The aim is to find, among 8 crystals that contain nitrogen, a crystal whose volume per atom is 10.393 Å³ to within 0.200 Å³. Candidates are calculated one after another using r2SCAN+rVV10 in the unnamed plane-wave code.

The table below gives the known mean atomic mass for every candidate.

| candidate | structure | mean atomic mass (u) |
|---|---|---|
| Al4In2Sb3N3 | P3m1 | 62.1 |
| Ga6AsN5 | R32 | 46.9 |
| Sc4InBN6 | P3m1 | 32.5 |
| Sc5AlN6 | P-6m2 | 28.0 |
| ZrN | rock salt | 52.6 |
| MgZn2Si3N6 | Cm | 26.9 |
| ZnSiN2 | R3m | 30.4 |
| MgHfN2 | P3m1 | 57.7 |

Earlier results for crystals that contain nitrogen show that those with a higher mean atomic mass mostly also have a larger volume per atom. This relation guides the choice of the next candidate.

1. The search starts with ZrN, and the result is 11.986 Å³.
2. Being too high, the last result points to a lower mean atomic mass. Sc4InBN6, with 32.5 u, is calculated next and gives 13.299 Å³.
3. For Sc4InBN6, the result departs from the target despite the trend, which indicates that factors other than mean atomic mass play a part. The search goes on. Being too high, the last result points to a lower mean atomic mass. MgZn2Si3N6, with 26.9 u, is calculated next and gives 10.485 Å³.

This crystal therefore meets the requirement, and the search concludes after three runs.